Identifying a crystal with a prescribed density among crystals that contain oxygen

Calculations with CHGNet 0.3.0 in the chgnet package are used to find, among 13 crystals that contain oxygen, a crystal with a density of 9.16 g/cm³, within 0.10 g/cm³. The candidates are treated one at a time.

For all candidates, the mean atomic mass is known in advance and is given below.

| candidate | mean atomic mass (u) |
|---|---|
| SrTi2PbO6 (P4/mmm) | 49 |
| GaI3O9 (P6_3) | 46 |
| Mn2AlO4 (I4_1/amd) | 29 |
| Mg2NbO3 (P-3m1) | 32 |
| AlTlBi2O6 (P4/mmm) | 75 |
| ZnRh2O4 (spinel) | 48 |
| Sr2TiSnO6 (Fm-3m) | 44 |
| Sr2ScVO6 (I4/m) | 37 |
| MoTe2O9 (Cmmm) | 41 |
| CaTiO3 (Amm2) | 27 |
| MgCdO2 (P4/mmm) | 42 |
| CuPdO2 (R-3m) | 50 |
| Sr2TiSnO6 (I4/m) | 44 |

Earlier results for crystals that contain oxygen show that those with a higher mean atomic mass mostly also have a higher density. This tendency guides the choice of candidates here. The calculation for Sr2ScVO6, taken first, gives 4.83 g/cm³. To raise the result, a candidate with a higher mean atomic mass is selected, namely AlTlBi2O6 (75 u). It yields 9.19 g/cm³. With this result, the crystal sought has been found, the target of 9.16 g/cm³ having been met after two runs.